Sought here is a crystal among 12 indium-doped crystals with a change in volume per atom of 1.169 %, within 0.200 %. Values come from PET-MAD-S 1.6 in UPET, one candidate at a time. The distance to the site's neighbours of each candidate is known from earlier calculations, as listed below.

| candidate | crystal structure | defect | mean distance to neighbours (Å) |
|---|---|---|---|
| VSiC2 | P3m1 | In-doped, cell of 32 atoms | 2.142 |
| ZnCdHgTe3 | P3m1 | In-doped, −2.4% biaxial strain in the (0001) plane, cell of 24 atoms | 2.788 |
| AlCo | CsCl type | In-doped, cell of 32 atoms | 2.522 |
| LiZnSb | P6_3mc | In-doped, cell of 24 atoms | 2.932 |
| AlN | rock salt | In-doped, cell of 32 atoms | 2.160 |
| TiMoN2 | P6_3/mmc | In-doped, cell of 32 atoms | 2.269 |
| HgCdTe2 | P3m1 | In-doped, cell of 36 atoms | 2.833 |
| Ag3Au3Sn2 | P-6m2 | In-doped, cell of 24 atoms | 2.979 |
| TlPt5Si | P4/mmm | In-doped, +2.25% biaxial strain in the (001) plane, cell of 28 atoms | 2.877 |
| SiGe9 | R3m | In-doped, cell of 40 atoms | 2.545 |
| Si3Ge3SnC | Pmm2 | In-doped, cell of 32 atoms | 2.600 |
| Si3Ge3N8 | Pm | In-doped, cell of 28 atoms | 2.018 |

Among indium-doped crystals, earlier results show that a larger distance to the site's neighbours mostly goes with a smaller change in volume per atom, and the choice follows this.

1. The first candidate is In-doped Si3Ge3SnC, and its change in volume per atom comes out as −0.796 %.
2. Too low. Turning to a smaller distance to the site's neighbours, the next candidate is In-doped TiMoN2 (2.269 Å), which gives 1.903 %.
3. Since the result exceeds the target, In-doped AlCo follows, with a larger distance to the site's neighbours of 2.522 Å, and yields 2.337 %.
4. Against expectation, In-doped AlCo lands further from the target. Clearly distance to the site's neighbours alone does not decide, and the search continues. Since the result exceeds the target, In-doped SiGe9 follows, with a larger distance to the site's neighbours of 2.545 Å, and yields 1.216 %.

This is the crystal that was looked for. It meets 1.169 %, and the search needed four runs.